## Searching among single layers for a chosen in-plane Young's modulus

Which of 11 single layers comes to an in-plane Young's modulus of 53.8 N/m, within 5.0 N/m, is found by calculating the candidates one after another with MACE-MPA-0+D3(BJ) in MACE. The table below gives the mean nearest-neighbour distance for each candidate, taken from earlier calculations.

\begin{tabular}{lr}
\hline
candidate & mean nearest-neighbour distance (Å) \\
\hline
GaInSe2 & 2.533 \\
GaTe & 2.559 \\
BP & 1.830 \\
WMoS4 & 2.407 \\
GaSe & 2.464 \\
WS2 & 2.411 \\
B6P5N & 1.705 \\
BN & 1.441 \\
BAs & 1.907 \\
MnCl2 & 2.552 \\
InSbTeSe2 & 2.825 \\
\hline
\end{tabular}

For single layers, earlier results suggest a useful rule: where the mean nearest-neighbour distance is larger, the in-plane Young's modulus is mostly lower. This helps decide which candidate to try.

First in line is InSbTeSe2, with a result of 39.2 N/m. The last result lies below the target, which calls for a smaller mean nearest-neighbour distance. The candidate GaTe, at 2.559 Å, yields 53.1 N/m. That result lies within the tolerance, which makes this crystal the one being sought. The search ends after two runs.